Target: a density of 6.73 g/cm³ ± 0.01 g/cm³ for GaCuSe2 (P4/mmm). The setting varied is strain along [001] under uniaxial stress, and each run is a PBEsol calculation in VASP. The available settings are limited to -3, -1.5, 0, +1.5 and +3 %.

The first run, at 0 %, gives 6.79 g/cm³. The current value is too high, and stretching a crystal usually lowers its density. The search therefore continued with +3 %, which produced 6.68 g/cm³. The last two runs, joined by a straight line, point to about +1.6 %. Taking the nearest available setting, +1.5 %, gives 6.73 g/cm³. This is within the tolerance of the target, so the search ends here.